Finding the biaxial strain in the (001) plane that gives AlGaCu2O4 (Pnnm) the desired band gap

At which biaxial strain in the (001) plane does the band gap of AlGaCu2O4 (Pnnm) come to 3.289 eV, within 0.020 eV? The question was answered with HSEsol calculations carried out in VASP. Before these calculations, all structures were relaxed with PBEsol. Runs are available at -4.5, -3, -1.5 and 0 % and at no other settings, which means the setting in question can only be one of these.

The search begins at −1.5 %, where the result is 3.144 eV.

Since the value is too low and one run cannot indicate the direction, a second calculation is carried out at 0 %, with a result of 2.979 eV.

A linear estimate from the last two results places the target near −2.8 %. The closest setting available is −3 %, where the value is 3.290 eV.

With 3.290 eV at −3 %, the target of 3.289 eV is met, after three runs in total.